The goal is a density of 6.63 g/cm³ for HfZn3Ga3 (R-3m), with a tolerance of 0.09 g/cm³. We vary the share of Ga replaced by Al and calculate each case with r2SCAN in the unnamed code. Not every setting can be computed. The runs are limited to 0, 33.3, 66.7 and 100 %.

The search begins at 33.3 %, and this run gives 7.24 g/cm³.

We are above the target so far. To learn which way to go, we calculate at 66.7 % as well, which gives 6.65 g/cm³.

That value is near enough to the target, so we stop after two runs.